Searching films that contain aluminium for a chosen minimum direct gap

So here's the problem: of 13 films that contain aluminium, which one has a minimum direct gap of 0.51 eV, to within 0.08 eV? We'll compute the minimum direct gap one candidate at a time, with PBEsol in VASP. We can start from what earlier calculations tell us, namely the mean nearest-neighbour distance of each candidate:

```
candidate          crystal structure                     film  mean nearest-neighbour distance (Å)
Al3Ga2As5(11-20)                 R3m                    8.0 Å                                2.438
YSc2AlN4(010)                     Cm                    6.3 Å                                1.966
Al3SbAs2(11-20)                 P3m1                    4.1 Å                                2.444
ScZnAlO4(11-20)                  R3m                    4.9 Å                                1.850
GaAlN2(110)                        –  10 Å, Al at the surface                                2.047
AlN(11-20)                  wurtzite                    7.8 Å                                1.841
AlGaAsP(010)                  Pmc2_1                    6.8 Å                                2.373
Al3In2AsP4(11-20)                R3m                    6.0 Å                                2.388
AlGaS3(010)                       Cc                    9.6 Å                                2.229
GaAlAs2(11-20)                     –   8 Å, As at the surface                                2.438
Al2In2As3P(010)                   Cm                    6.2 Å                                2.454
GaAlP2(100)                   Pmn2_1                    7.7 Å                                2.321
Al2SbP(11-20)                    R3m                   10.3 Å                                2.427
```

For films that contain aluminium, the mean nearest-neighbour distance and the minimum direct gap have mostly moved in opposite directions in earlier results: a larger mean nearest-neighbour distance, a smaller minimum direct gap. That tells us where to look next.

For the first run we take GaAlP2(100) and get 1.80 eV. The value is above the target, so we move to Al2In2As3P(010), with its larger mean nearest-neighbour distance of 2.454 Å. It gives 0.46 eV. That meets the target of 0.51 eV within the tolerance, so this crystal is the answer. The search took two runs.